**Selecting among crystals of four elements by transverse speed of sound**

Which of 12 crystals of four elements has a transverse speed of sound of 1.4 km/s, within 0.1 km/s? We answer this by calculating the transverse speed of sound of one candidate after another with LDA in the unnamed code.

Values of volume per atom for all candidates, known from earlier calculations, are collected in the table below.

\begin{tabular}{lr}
\hline
candidate & volume per atom (Å³) \\
\hline
Zn6TeSe3S2 (P3m1) & 21.404 \\
CsPbBr2Cl (P4/mmm) & 36.989 \\
CaTi2PbO6 (P4/mmm) & 11.357 \\
ScAlGa2Se6 (R3) & 21.119 \\
NiCuPdSb (Pmmm) & 13.743 \\
SrSn2PbO6 (P4/mmm) & 13.057 \\
MnAlNiAu (Pmmm) & 12.890 \\
ScAlGa2O6 (Cm) & 10.445 \\
Cd6TeSe3S2 (P3m1) & 26.886 \\
GeSnSeS3 (C2/m) & 21.322 \\
AlGa2InO6 (R3) & 9.757 \\
Nb2PtIrMo4 (Pm) & 15.423 \\
\hline
\end{tabular}

Earlier results for crystals of four elements show that those with a larger volume per atom mostly have a lower transverse speed of sound. This guides the choice of candidates.

1. For MnAlNiAu, the first candidate, the transverse speed of sound comes out as 2.6 km/s.
2. Since the result exceeds the target, the next candidate has a larger volume per atom. This is GeSnSeS3 (21.322 Å³), which gives 2.5 km/s.
3. The value is too high. We therefore turn to CsPbBr2Cl, whose volume per atom is larger at 36.989 Å³, and obtain 1.4 km/s.

This crystal meets the target, and no further candidates are examined.